At which biaxial strain in the (0001) plane does the band gap of Ge3N4 (P6_3/m) reach 1.8 eV, give or take 0.1 eV? Calculations with PW91 in SIESTA can answer that. These calculations start from structures that had already been relaxed with another method, PBEsol. Results can be obtained for 0, +1, +2 and +3 % and nothing in between.

A first calculation at 0 % yields 2.1 eV.
The opening run sat at one end of the range of settings, and its value was too high. With only one direction left to explore, we move to +1 %, which produces 1.9 eV.
With this result inside the tolerance, the search is complete after two runs.